The question here is which thickness of a film with (10-10) faces gives LiCl (wurtzite) a band gap of 6.802 eV, within 0.020 eV, and we settled it with r2SCAN calculations in VASP. Each structure was first relaxed with PBE, and these calculations started from the result. Calculations are available only at 3.4, 6.8, 10.2 and 13.6 Å, so the answer is limited to these settings.

At 6.8 Å, the starting point, the result is 6.584 eV. As the result is too low and the direction is not yet known, a second run at 13.6 Å followed, giving 6.461 eV. That step went the wrong way, so we moved to 3.4 Å, on the other side, which gives 6.814 eV. This lies within the tolerance around the target of 6.802 eV, so the search ends after three runs.